This section looks for a crystal among 11 crystals that contain sulfur whose refractive index is 2.77, give or take 0.03. Candidates are calculated one by one with PBE in VASP.

The band gap of every candidate is already known from earlier calculations. The table below collects these values.

| candidate | structure | band gap (eV) |
|---|---|---|
| Tl3SbS3 | R3m | 1.58 |
| Na3SbS4 | P-42_1c | 1.92 |
| CsLiH4SO5 | Cm | 4.49 |
| Li2PdS2 | Immm | 0.59 |
| TaCu3S4 | P-43m | 1.93 |
| LiZnPS4 | I-4 | 2.73 |
| Mg5Te2SeS2 | I-4m2 | 1.86 |
| Cs2Na2TeS | P2_1/m | 2.05 |
| SO3 | R-3c | 1.50 |
| KYS2 | R-3m | 2.36 |
| KLuS2 | R-3m | 2.35 |

Looking at earlier results for crystals that contain sulfur, a larger band gap usually comes with a lower refractive index. The search makes use of this.

Our first calculation, for CsLiH4SO5, yields 1.56.

Since the result is below the target, the next candidate should have a smaller band gap. We pick SO3 (1.50 eV), which gives 2.59.

From a linear estimate based on the last two results, the target lies at a band gap of about 0.98 eV. Among those left, Li2PdS2 is nearest (0.59 eV) and gives 2.75.

This crystal fits the target of 2.77, which ends the search.